## Volume per atom of ZnHgSe2 (P3m1) as a function of biaxial strain in the (10-10) plane

The goal is the biaxial strain in the (10-10) plane at which ZnHgSe2 (P3m1) has a volume per atom of 25.17 Å³, to within 0.04 Å³. Runs use Stillinger-Weber in LAMMPS. The calculations can be run at -1.6, -0.8, 0, +0.8 and +1.6 % and at no other settings.

A first run at -1.6 % yields 24.81 Å³. The current result is too low, and stretching a crystal usually gives it more volume. The search therefore moves to 0 % and obtains 25.27 Å³. With the target between -1.6 % and 0 %, -0.8 % is the next setting. The result is 25.05 Å³. No setting reaches the target. -0.8 % and 0 % are neighbouring settings whose results bracket 25.17 Å³, but neither lies within the tolerance. The closer one is 0 %, with 25.27 Å³. A straight line between the two results reaches the target at about -0.36 %.